**Crystals that contain aluminium: selection by band gap**

The task is to find which of 15 crystals that contain aluminium has a band gap of 2.59 eV, within 0.10 eV. Single-candidate runs with HSE06 in VASP are used. Structures: relaxed with PBE prior to the calculations reported here.

The following table gives the mean atomic mass, known beforehand, for every candidate.

```
candidate       structure  mean atomic mass (u)
Al6Sb4AsP            C222                  62.9
Al6Sb4AsN            P3m1                  61.5
InAlN2             Pmn2_1                  42.5
Al2GaInN4            P3m1                  36.8
ScAlN2             Pna2_1                  25.0
LiTi2AlO6            Pmm2                  22.6
NbAlFe2           Heusler                  57.9
Sc3AlGa2N6           P3m1                  32.1
ScAl2GaIn2N6           Cm                  40.2
La2YAlO6              R-3                  49.0
AlN           zinc blende                  20.5
AlSb          zinc blende                  74.4
ScAlGa2S6              R3                  40.4
GaAl3N4                Cm                  25.8
BaZrAl2O6          P4/mmm                  37.9
```

Earlier results for crystals that contain aluminium show that those with a higher mean atomic mass mostly have a smaller band gap. This guides the choice of candidates.

The first candidate is LiTi2AlO6. Its band gap comes out as 4.67 eV.

Above target, so the next choice is InAlN2, with a higher mean atomic mass of 42.5 u. It yields 2.07 eV.

A straight line through the previous two results gives a mean atomic mass of about 38.5 u for the target. Next is BaZrAl2O6 (37.9 u), the nearest remaining, with 2.98 eV.

The straight line through the two latest results reaches the target near a mean atomic mass of 39.9 u. The nearest candidate left is ScAl2GaIn2N6, at 40.2 u, which gives 2.79 eV.

This is too high, so a crystal with a higher mean atomic mass is next: ScAlGa2S6, with a mean atomic mass of 40.4 u. It gives 2.28 eV.

Search ended without a match. From the results obtained and the search rule, the wanted crystal should have a mean atomic mass between 40.2 u and 40.4 u. No untried candidate falls in this interval. Closest result: ScAl2GaIn2N6, with 2.79 eV.